To find a crystal among 9 crystals that contain manganese with a longitudinal speed of sound of 3.43 km/s, within 0.09 km/s, the candidates were calculated one by one with PET-OMat-S, using UPET 0.3.1. The table below gives the mean atomic mass of every candidate, which was known beforehand.

```
candidate      structure  mean atomic mass (u)
MnFeCo2             C2/m                    57
MnCo2Ni2            R-3m                    58
CaMnPb            P4/nmm                   101
MnFe2Pt            P-6m2                    90
MnFeNi5Ir           Pmm2                    75
Mn2Co3Pt2         I4/mmm                    97
Mn4GeTe5            R-3m                    93
Mn3Fe2Ni4Pt3          Pm                    91
MnCo3         Cu3Au type                    58
```

For crystals that contain manganese, a higher mean atomic mass had mostly coincided with a lower longitudinal speed of sound in earlier results, so candidates were selected with this in mind.

The first candidate was MnCo3, whose longitudinal speed of sound came out as 5.72 km/s.

Since the result was too high, the next candidate was chosen with a higher mean atomic mass. This was CaMnPb (101 u), which gave 3.38 km/s.

The search therefore ended with this crystal, which came within the tolerance of the target.